Search over biaxial strain in the (0001) plane for a chosen volume per atom of TaMoSe2S2 (P-6m2)

Question: at which biaxial strain in the (0001) plane does the volume per atom of TaMoSe2S2 (P-6m2) reach 19.672 Å³, within 0.050 Å³? I answer it with r2SCAN+D3(BJ) calculations in VASP. My calculations are restricted to -1.6, -0.8, 0, +0.8 and +1.6 %, so the answer has to come from those runs.

Starting point: -1.6 %, giving 19.403 Å³.

The last result is too low, and stretching a crystal usually gives it more volume. I therefore chose 0 % as the next setting. Result: 19.930 Å³.

From a straight line through the last two runs the target should lie at about -0.78 %. At -0.8 %, the closest I can use, I get 19.654 Å³.

That is inside the tolerance, and I need no further runs.

Below is each run from the steps above, kept in the order I carried them out.

```
strain (%)  volume per atom (Å³)
-1.6                      19.403
0                         19.930
-0.8                      19.654
```